### Finding the strain along [110] under uniaxial stress that gives MnFeAs (P4/nmm) the wanted density

Using VASP with PBE, I searched for the strain along [110] under uniaxial stress at which the density of MnFeAs (P4/nmm) comes to 7.47 g/cm³, within 0.01 g/cm³. The runs are limited to the following settings: -1.5, 0, +1.5 and +3 %.

At +1.5 % the result is 7.55 g/cm³. Stretching a crystal usually lowers its density. Given that the value is too high, +3 % is the sensible next setting, and it gives 7.47 g/cm³. Good enough. The search ends here, after two runs in total.